The candidates are 14 crystals that contain nitrogen, and the target is a minimum direct gap of 1.43 eV, within 0.20 eV. Calculations with r2SCAN in GPAW 26.7.0 treat them one at a time. The table below lists the mean nearest-neighbour distance of every candidate, taken from earlier calculations.

\begin{tabular}{lr}
\hline
candidate & mean nearest-neighbour distance (Å) \\
\hline
BN (wurtzite) & 1.56 \\
LuN (rock salt) & 2.37 \\
ScAlIn2N4 (Cm) & 2.01 \\
ScAl2InN4 (P2/m) & 2.11 \\
NaNO2 (Imm2) & 1.55 \\
Al2GaBN4 (Pmm2) & 1.81 \\
Hf5SiN8 (F-43m) & 2.01 \\
KN3 (R-3m) & 1.59 \\
Y2ScInN4 (P4mm) & 2.28 \\
Sc2InBN4 (P3m1) & 1.90 \\
Y2In3N5 (Immm) & 2.35 \\
AlGa3P3N (R3m) & 2.15 \\
Lu2ScInN4 (I-4m2) & 2.30 \\
Al2BN3 (P6\_3mc) & 1.72 \\
\hline
\end{tabular}

Within crystals that contain nitrogen, those with a larger mean nearest-neighbour distance have mostly shown a smaller minimum direct gap in earlier results, and the selection follows this rule. First, KN3 is calculated, giving a minimum direct gap of 4.99 eV. The value is too high, which points to a larger mean nearest-neighbour distance. The next candidate, Hf5SiN8 at 2.01 Å, gives 1.56 eV. This crystal meets the target of 1.43 eV, so the search ends after two runs.